## The band gap of GaAlP2 (P3m1) as a function of strain along [0001] under uniaxial stress: locating the target

This part of the work searches over strain along [0001] under uniaxial stress for GaAlP2 (P3m1) until its band gap matches 2.52 eV to within 0.01 eV, using GLLB-SC calculations in GPAW. For the geometry, we relied on structures relaxed earlier with r2SCAN. Runs are only possible at -0.5, 0, +0.5 and +1 %.

We started at 0 % and got 2.49 eV. This falls short of the target, and a single run gives no direction, so we added a run at +0.5 %. The result is 2.46 eV.

A linear estimate from the last two runs points to about -0.50 %. The nearest available setting is -0.5 %, and it gives 2.52 eV. That result falls inside the tolerance, which completes the search.